The question is at which biaxial strain in the (0001) plane the volume per atom of CdS (wurtzite) reaches 25.755 Å³, within 0.070 Å³. It is answered by Stillinger-Weber calculations in LAMMPS. Runs can be performed at the following settings only: -1.2, 0, +1.2 and +2.4 %.

A first run at 0 % gives 24.833 Å³. It is known that stretching a crystal usually gives it more volume. With the current value too low, the search was therefore moved to +2.4 %, which gave 25.734 Å³. The target of 25.755 Å³ is reached within the tolerance. No further settings were tried.